We ask at which pressure the mean nearest-neighbour distance of InCuAg2 (P3m1) reaches 2.71 Å, within 0.01 Å, and answer with PBEsol calculations in VASP. Runs are available at 0, 4, 8, 12 and 16 GPa and at no other setting.

At 8 GPa, the first calculation yields 2.69 Å.

The value so far is too low. Since pressure usually brings the atoms closer together, the search moves to 0 GPa, which gives 2.74 Å.

A straight line through the two latest points meets the target near 4.8 GPa. At 4 GPa, the closest available setting, we obtain 2.71 Å.

The setting 4 GPa gives 2.71 Å and so meets the target. We stop after three runs.